This entry records a search for the share of S replaced by Se that brings the lattice parameter a of WMo3S8 (Imm2) to 3.1815 Å, with a tolerance of 0.0060 Å. Each run uses r2SCAN+D3(BJ) in the unnamed code. Results can only be obtained for 0, 12.5, 50, 75 and 100 %.

Starting at 75 %, the result is 3.2661 Å. The result exceeds the target, and a second point is needed to see which way to go. At 50 % the value is 3.2338 Å. A linear estimate from the last two runs puts the target at roughly 10 %. The closest setting available is 12.5 %, and it gives 3.1845 Å. This lies within the tolerance, so the search ends here.